The aim is to find the number of layers at which the electron affinity of MgCl2 (CdI2 type) reaches 2.62 eV, within 0.01 eV. This is determined by calculations with rev-vdW-DF2 in VASP. Runs can be performed at 1, 2, 3 and 4 layers, and at no other setting.

The first run, at 2 layers, gives 2.54 eV.

This is below the target, and a single run does not show which way to go, so a second run is made at 4 layers. It gives 2.62 eV. The deviation from the target is within the tolerance. The search therefore ends.